At which share of Te replaced by Se does the volume per atom of AlAgTe2 (I-42d) reach 25.58 Å³, within 0.30 Å³? Calculations with PET-MAD-S 1.6+D3(BJ) in UPET answer this. Runs can be performed at 0, 50, 75 and 100 % and at no other setting.

Starting at 0 % gives 30.12 Å³. With the first run at an extreme setting giving too high a value, the search can continue on one side only. It continues with 50 %, which gives 27.04 Å³. By a straight line through the last two results, the target lies at about 74 %. Run at the nearest setting, 75 %: 25.56 Å³. The target 25.58 Å³ is met within the tolerance, which ends the search after three runs.